We search for the biaxial strain in the (10-10) plane that brings the density of Si4SnC5 (R3m) to 4.13 g/cm³, allowing 0.01 g/cm³, using PET-MAD-S 1.6 in UPET. The setting can take the values -1.5, -0.75, 0, +0.75 and +1.5 %, and runs at intermediate settings are not possible.

The first run, at 0 %, gives 4.21 g/cm³.

The current result is too high, and stretching a crystal usually lowers its density. The search accordingly continues with +1.5 % and obtains 4.11 g/cm³.

With the target bracketed by 0 % and +1.5 %, we choose +0.75 % in between and obtain 4.16 g/cm³.

The search ends without a match. Settings +0.75 % and +1.5 % are neighbours, and their results enclose 4.13 g/cm³, yet both fall outside the tolerance. Closest is +1.5 % at 4.11 g/cm³. Linear interpolation puts the target near +1.20 %.